The aim is to find which of 12 crystals that contain yttrium has a band gap of 0.57 eV, within 0.10 eV. The band gap is calculated for one candidate at a time with PBE in VASP 6.6.1. For each candidate, the formation energy from earlier calculations is given below.

<table>
<tr><th>candidate</th><th>structure</th><th>formation energy (eV/atom)</th></tr>
<tr><td>YAlN2</td><td>Ima2</td><td>-1.19</td></tr>
<tr><td>YSc4N5</td><td>I4/mmm</td><td>-1.83</td></tr>
<tr><td>YC2</td><td>I4/mmm</td><td>1.51</td></tr>
<tr><td>Y2NiSnS6</td><td>P-6m2</td><td>-1.05</td></tr>
<tr><td>LaYCl6</td><td>P-3</td><td>-2.35</td></tr>
<tr><td>YScIn2N4</td><td>Fmmm</td><td>-0.72</td></tr>
<tr><td>Y2ScInN4</td><td>Cccm</td><td>-1.22</td></tr>
<tr><td>Y12SiO20</td><td>I23</td><td>-3.31</td></tr>
<tr><td>Y2MgAu2Sn</td><td>P3m1</td><td>-0.69</td></tr>
<tr><td>Y2MnSe4</td><td>spinel</td><td>-1.48</td></tr>
<tr><td>YNiO3</td><td>Pnma</td><td>-2.22</td></tr>
<tr><td>Y2NbBiO7</td><td>Imma</td><td>-2.78</td></tr>
</table>

The candidates are crystals that contain yttrium. For such crystals that contain yttrium, earlier results link a higher formation energy with a smaller band gap in most cases. The choice relies on this link. Starting with LaYCl6, the result is 3.76 eV. Since the value is above the target, a crystal with a higher formation energy is chosen next. This is Y2MgAu2Sn (-0.69 eV/atom), which gives 0.00 eV. Joining the two most recent results by a straight line indicates a formation energy of about -0.94 eV/atom. Among those left, Y2NiSnS6 (-1.05 eV/atom) lies nearest and gives 0.00 eV. To bring the value up, Y2MnSe4 is calculated next, with a lower formation energy of -1.48 eV/atom. It yields 0.61 eV. With this result the target of 0.57 eV is met, and the search stops after four runs.